Search among 8 crystals that contain oxygen for one with a mean nearest-neighbour distance of 2.1882 Å, with a tolerance of 0.0200 Å. The mean nearest-neighbour distance of each candidate is calculated in turn, with LDA in SIESTA. Below, each candidate with its mean atomic mass, which is known beforehand.

| candidate | structure | mean atomic mass (u) |
|---|---|---|
| Ba2SrO3 | Cmcm | 68 |
| Sr2AlBiO6 | Fm-3m | 51 |
| ZnCdSn2O4 | P4/mmm | 60 |
| Ir3O8 | Cmmm | 64 |
| Ca3Cu2Cl2O4 | I4/mmm | 35 |
| CoNiO2 | R-3m | 37 |
| Rb2NbBiO6 | Fm-3m | 57 |
| Ti2SiGeO8 | I-4m2 | 27 |

For crystals that contain oxygen, past results show a higher mean atomic mass usually together with a larger mean nearest-neighbour distance. Candidates are picked accordingly.

Starting with Sr2AlBiO6, the result is 2.0799 Å.

Below target, so the next pick is Rb2NbBiO6, whose mean atomic mass, 57 u, is higher. Result: 2.1752 Å.

Found it. This crystal meets the tolerance after two runs.